Looking through crystals with the rock-salt structure for a set maximum zone-centre phonon frequency without LO shift

Here are 9 crystals with the rock-salt structure. We want one whose maximum zone-centre phonon frequency without LO shift comes to 151 cm⁻¹, within 10 cm⁻¹. Candidates are calculated one after another with PET-MAD-S 1.6+D3(BJ) in UPET 0.3.1. The volume per atom of every candidate is known from previous calculations. Here they are.

\begin{tabular}{lr}
\hline
candidate & volume per atom (Å³) \\
\hline
ZnO & 9.57 \\
BaS & 32.58 \\
AgBr & 23.73 \\
BaSe & 35.96 \\
CsCl & 41.73 \\
BaO & 21.02 \\
MgO & 9.14 \\
AlN & 8.12 \\
BaTe & 42.86 \\
\hline
\end{tabular}

For crystals with the rock-salt structure, the volume per atom and the maximum zone-centre phonon frequency without LO shift tend to move in opposite directions. Earlier results show that a larger volume per atom mostly means a lower maximum zone-centre phonon frequency without LO shift. The search follows that hint. Starting with AlN, we get 466 cm⁻¹. The result is too high. The next pick is BaSe, with a larger volume per atom of 35.96 Å³. It returns 113 cm⁻¹. A straight line through the last two results puts the target at a volume per atom of about 32.96 Å³. Of the candidates left, BaS comes nearest, at 32.58 Å³. It gives 157 cm⁻¹. This crystal matches 151 cm⁻¹ closely enough. The search is over.